**Finding the number of layers for a set electron affinity in WSe2 (P6_3/mmc)**

Runs with RPBE in PySCF 2.15.1 determine the number of layers at which WSe2 (P6_3/mmc) has an electron affinity of 3.63 eV, within 0.01 eV. The crystal structures come from an earlier relaxation with a different method, rVV10. Only the settings 1, 2, 3 and 4 layers are available for this search.

A first run at 2 layers returns 3.51 eV. The value is too low, and a single run gives no direction, so the next run uses 4 layers. It yields 3.63 eV. This meets the target of 3.63 eV within the tolerance, so no further run follows.